The task is to find which of 11 crystals with the spinel structure has a formation energy of -0.7240 eV/atom, within 0.0600 eV/atom. The formation energy is calculated for one candidate at a time with r2SCAN in the unnamed plane-wave code.

For each candidate, the mean nearest-neighbour distance is already available from earlier calculations. The values are as follows.

| candidate | mean nearest-neighbour distance (Å) |
|---|---|
| Na2MoO4 | 1.947 |
| Cr2FeSe4 | 2.459 |
| In2CuO4 | 2.068 |
| In2NiO4 | 2.055 |
| AlCo2O4 | 1.856 |
| CaIn2O4 | 2.203 |
| Cr2FeO4 | 1.979 |
| LiTi2O4 | 1.996 |
| Co2NiTe4 | 2.473 |
| AlNi2O4 | 1.854 |
| In2HgS4 | 2.580 |

In earlier results for crystals with the spinel structure, the formation energy has mostly been higher where the mean nearest-neighbour distance is larger, so the mean nearest-neighbour distance serves as a guide for picking candidates.

1. Our first calculation, for In2NiO4, gives a formation energy of -1.4304 eV/atom.
2. Too low, so we choose a larger mean nearest-neighbour distance. The next candidate is CaIn2O4 (2.203 Å), which gives -2.2482 eV/atom.
3. Against the rule of thumb, CaIn2O4 takes us further from the target. Clearly other factors matter besides the mean nearest-neighbour distance, so the search continues. Since the value is too low, we pick Co2NiTe4, whose mean nearest-neighbour distance is larger at 2.473 Å. The calculation gives -0.1883 eV/atom.
4. The linear estimate from the last two results is a mean nearest-neighbour distance of about 2.403 Å. We take Cr2FeSe4, the nearest candidate left with 2.459 Å, and obtain -0.7021 eV/atom.

Its result is within the tolerance, so the search stops here with this crystal as the answer.